This section looks among 11 crystals that contain gallium for one whose minimum direct gap lies within 0.08 eV of 1.33 eV. Each candidate was calculated in turn with revPBE+D3(BJ) in VASP. I took the structures from an earlier relaxation with PBEsol.

The following table gives the known mean atomic mass for every candidate.

```
candidate,structure,mean atomic mass (u)
Al3Ga2InAs6,Cm,65.40
AlGa2InS6,R3,47.36
GaAlN2,P3m1,31.18
GaInO3,C2/m,46.51
AlGa2InO6,R3,37.72
AlGa4As5,Imm2,68.05
Ga2O3,C2/m,37.49
GaInN2,P3m1,53.14
GaInP2,P3m1,61.62
GaP,R-3m,50.35
Ga2SeS,Pmn2_1,62.62
```

In earlier results for crystals that contain gallium, those with a higher mean atomic mass mostly had a smaller minimum direct gap. I relied on this when choosing the next candidate.

I began with GaInN2, which gave 0.40 eV. This is too low, so I turned to a crystal with a lower mean atomic mass: AlGa2InO6, whose mean atomic mass is 37.72 u. It gave 2.86 eV. I estimated the required mean atomic mass at about 47.31 u with a straight line through the last two points. AlGa2InS6, at 47.36 u, was the closest match left and gave 1.29 eV. This crystal is the one that was sought, and the search ended after three runs.